Goal: find the biaxial strain in the (0001) plane at which the volume per atom of AlBO3 (R-3c) is 8.360 Å³, give or take 0.030 Å³. The calculations are done with vdW-DF-C09 in SIESTA. The available settings are -3, -1.5, 0, +1.5 and +3 %, and no others can be run.

The first result, at 0 %, is 7.995 Å³.

So far the result is too low. The physics helps here: stretching a crystal usually gives it more volume. Following that, we go to +3 %, which gives 8.346 Å³. This is close enough to the target of 8.360 Å³, which ends the search after two runs.